## Which of the films that contain oxygen has the wanted electron affinity?

Which of 9 films that contain oxygen has an electron affinity of 2.9 eV, within 0.1 eV? We calculate the electron affinity with PBE in VASP 6.6.1, one candidate at a time.

From earlier calculations, each candidate has the following band gap:

| candidate | crystal structure | film | band gap (eV) |
|---|---|---|---|
| HfGeN2O(010) | Cc | 9.3 Å | 1.6 |
| BaSn2PbO6(100) | I-42m | 11.7 Å | 0.9 |
| MgZrO3(11-20) | R3c | 10.7 Å | 3.7 |
| TiSiO4(010) | Cmmm | 15.9 Å | 0.9 |
| LaNbSi2O8(100) | I-4m2 | 10.4 Å | 2.4 |
| ZrHfTi2O8(100) | Imm2 | 10.1 Å | 1.7 |
| MgWO4(001) | P2/c | 10.0 Å | 3.6 |
| AlGaO3(100) | C2/m | 10.4 Å | 2.6 |
| MgGeO3(001) | C2/m | 22.9 Å | 1.4 |

The choice follows a trend seen in earlier results for films that contain oxygen. Those with a larger band gap mostly have a smaller electron affinity.

1. For MgGeO3(001), our first candidate, the electron affinity is 4.8 eV.
2. Too high. A larger band gap should help, so we try MgWO4(001) (3.6 eV) and get 4.2 eV.
3. The value is too high. Next comes MgZrO3(11-20), whose band gap of 3.7 eV is larger, and it gives 2.8 eV.

This crystal meets the requirement, and we end the search.